## Which strain along [100] under uniaxial stress gives Fe3Ni4Pt (Pmmm) the transverse strain we want

Take Fe3Ni4Pt (Pmmm). Which strain along [100] under uniaxial stress gives it a transverse strain of −0.271 %, to within 0.030 %? We'll find out by running PBEsol in VASP. We can't pick any setting we like. We can run at -1, -0.5, +0.5 and +1 %, and only there.

The first run is at +0.5 %, and it gives −0.142 %. Our value is too high. Because a crystal that is stretched in one direction usually shrinks across it, the next step is +1 %. It gives −0.286 %. That is close enough to −0.271 %. The search is done after two runs. Interpolated between the runs, the setting for exactly −0.271 % is about +0.948 %.